Target: a density of 5.383 g/cm³ for YAl2GaN4 (Cmmm), within 0.010 g/cm³. Setting varied: biaxial strain in the (010) plane. Each run is calculated with PET-OMAD-S in UPET. The set of permitted settings is limited to 0, +1.5, +3 and +4.5 %.

The initial run is made at 0 % and gives 5.462 g/cm³.
It is known that stretching a crystal usually lowers its density. As the value so far is too high, +1.5 % is the appropriate next setting. It yields 5.383 g/cm³.
That lies within the tolerance, which ends the search.